**Searching crystals with the half-Heusler structure for one with a wanted isotopically pure lattice thermal conductivity at 300 K**

The question was which of 12 crystals with the half-Heusler structure comes to an isotopically pure lattice thermal conductivity at 300 K of 18 W/(m K), within 1 W/(m K). I calculated the isotopically pure lattice thermal conductivity at 300 K one candidate at a time with PBEsol in VASP.

The following table gives the Debye temperature of all the candidates, as found in earlier calculations.

<table>
<tr><th>candidate</th><th>elastic Debye temperature (K)</th></tr>
<tr><td>HfPdGe</td><td>299</td></tr>
<tr><td>YPtSb</td><td>273</td></tr>
<tr><td>TiPdSn</td><td>323</td></tr>
<tr><td>ScPtSb</td><td>300</td></tr>
<tr><td>LuPdSb</td><td>264</td></tr>
<tr><td>TiNiGe</td><td>494</td></tr>
<tr><td>HfPdSi</td><td>330</td></tr>
<tr><td>LiMgN</td><td>894</td></tr>
<tr><td>NbFeSb</td><td>407</td></tr>
<tr><td>VFeSb</td><td>376</td></tr>
<tr><td>YNiSb</td><td>352</td></tr>
<tr><td>ZrCoAs</td><td>445</td></tr>
</table>

Since earlier results for crystals with the half-Heusler structure show that a higher Debye temperature mostly comes with a higher isotopically pure lattice thermal conductivity at 300 K, I let this guide the choice. To begin with I took YPtSb, which gave 5 W/(m K). The value fell short, so I went on to TiNiGe, whose Debye temperature of 494 K is higher. It came out at 27 W/(m K). From a straight line through the last two results I estimated a Debye temperature of about 404 K, and NbFeSb, at 407 K, was the closest one still untried. Its result was 28 W/(m K). NbFeSb did not behave as the rule of thumb suggested and moved the result away from the target. Evidently the Debye temperature is not the whole story, and I kept going. Being too high, the result pointed to a crystal with a lower Debye temperature. That was HfPdGe, at 299 K, with a result of 18 W/(m K). This time the result was 18 W/(m K) for HfPdGe, close enough to 18 W/(m K), and four runs had been enough.